**Finding the biaxial strain in the (10-10) plane that gives Si3Ge3N8 (R3) the right minimum direct gap**

This search looks for the biaxial strain in the (10-10) plane that brings the minimum direct gap of Si3Ge3N8 (R3) to 3.12 eV, to within 0.02 eV, using PBEsol in VASP. Runs are available at -1, 0, +1 and +2 % and at no other settings.

A first calculation at −1 % yields 3.22 eV. The search began at the edge of the range, where the result turned out too high. That narrowed the options to settings on one side only, and the following run, with 0 %, gives 3.12 eV. That is within the tolerance, so the search ends there, after two runs.